The search covers 13 crystals that contain bromine. The goal is a band gap of 3.7 eV within 0.2 eV, calculated for each candidate in turn with PBE0 in VASP. The structures come from an earlier relaxation with PBEsol, not with the method used here.

The table below lists the mean atomic mass of every candidate, which is already known.

```
candidate,mean atomic mass (u)
Ca4GeBr4 (P-43m),61.40
CsRbGe2Br6 (Pm),84.31
CsPbBr3 (cubic perovskite),115.96
MgPb2Br6 (P-31m),102.01
Li6Br3N (Fm-3m),29.54
Cs2SnI3Br3 (Fmm2),111.66
Li5BrCl4 (R-3m),25.64
Rb2Sn2BrCl5 (Cmmm),66.55
Cu2IBr (P-4m2),83.47
Ba4GeBr4 (P-43m),104.62
K4Br3Cl (Im-3m),53.94
CsRbSnI3Br3 (C2),106.39
K4I2BrCl (I4/mmm),65.69
```

Among crystals that contain bromine, those with a higher mean atomic mass mostly have a smaller band gap in earlier results, and this guides our choice.

1. Li6Br3N comes first, with a band gap of 4.2 eV.
2. Too high, so you choose K4Br3Cl, whose mean atomic mass is higher at 53.94 u. The calculation gives 6.2 eV.
3. Contrary to the rule, K4Br3Cl moves away from the target. So the mean atomic mass is only part of the picture, and the search goes on. Since the value exceeds the target, MgPb2Br6 comes next, with a higher mean atomic mass of 102.01 u. It gives 3.8 eV.

The value is close enough to 3.7 eV, so this crystal is the answer.